One of 13 crystals that contain selenium is to be found whose volume per atom is 20.7 Å³, to within 0.4 Å³. PET-OMat-S+D3(BJ) calculations in UPET treat one candidate at a time. The mean atomic mass of each candidate is already known:

| candidate | mean atomic mass (u) |
|---|---|
| GaIn3Se3S (Pm) | 85.39 |
| Zn2SeS (Cm) | 60.45 |
| LuAgSe2 (P2_12_12_1) | 110.20 |
| Ga4In4Se5S3 (P3m1) | 76.83 |
| W2Se3O3 (Cmm2) | 81.57 |
| Zn2TeSe (I-42d) | 84.33 |
| GaIn3Se4 (Cm) | 91.26 |
| BiSb5Te6Se3 (Cm) | 121.35 |
| HgPbSe2 (P3m1) | 141.43 |
| W4Te3Se5 (Pm) | 126.08 |
| Hf5Se2S8 (P-3m1) | 87.12 |
| GaIn3TeSeS2 (P3m1) | 85.61 |
| Bi2Sb4Te8Se (Cm) | 133.65 |

The choice uses a trend from earlier results for crystals that contain selenium: where the mean atomic mass is higher, the volume per atom is mostly larger.

1. The first candidate is GaIn3Se3S. Its volume per atom comes out as 27.3 Å³.
2. The value exceeds the target, so the choice moves to a lower mean atomic mass. Zn2SeS (60.45 u) gives 21.0 Å³.

This is the crystal sought, and the search stops here after two runs.